Using WC in SIESTA 5.4.2, we calculate the volume per atom of 10 crystals that contain ruthenium one at a time until one reaches 15.667 Å³, within 0.200 Å³.

For every candidate, the mean atomic mass is known in advance and is given in the following table.

```json
[
  {"candidate": "TiRu", "structure": "CsCl type", "mean atomic mass (u)": 74.47},
  {"candidate": "ZrRu", "structure": "CsCl type", "mean atomic mass (u)": 96.15},
  {"candidate": "RuTe2", "structure": "Pa-3", "mean atomic mass (u)": 118.76},
  {"candidate": "NiRu", "structure": "P4/mmm", "mean atomic mass (u)": 79.88},
  {"candidate": "AlRu", "structure": "CsCl type", "mean atomic mass (u)": 64.03},
  {"candidate": "MgRu", "structure": "P4/mmm", "mean atomic mass (u)": 62.69},
  {"candidate": "CoRu3", "structure": "Imm2", "mean atomic mass (u)": 90.54},
  {"candidate": "HfRu", "structure": "CsCl type", "mean atomic mass (u)": 139.78},
  {"candidate": "Sc2FeRuO6", "structure": "R3", "mean atomic mass (u)": 34.28},
  {"candidate": "NiRu", "structure": "R-3m", "mean atomic mass (u)": 79.88}
]
```

Within crystals that contain ruthenium, earlier results link a higher mean atomic mass to a larger volume per atom in most cases, which offers a guide for the search. Starting with NiRu (R-3m), we obtain a volume per atom of 12.126 Å³. That falls short of the target, which points to a higher mean atomic mass. The next candidate is RuTe2 (118.76 u), and it yields 22.400 Å³. The last two results, joined by a straight line, point to a mean atomic mass of about 93.28 u. We take CoRu3, whose mean atomic mass of 90.54 u is closest, and obtain 12.725 Å³. Drawing a straight line through the two most recent results, the target corresponds to a mean atomic mass of roughly 99.12 u. Of the candidates left, ZrRu (96.15 u) is nearest, and its result is 17.031 Å³. After four runs, the search closes without finding the crystal it was looking for. Judging from the results and the guiding rule, that crystal should have a mean atomic mass somewhere between 90.54 u and 96.15 u, yet no remaining candidate lies in this interval. The nearest value obtained was 17.031 Å³, for ZrRu.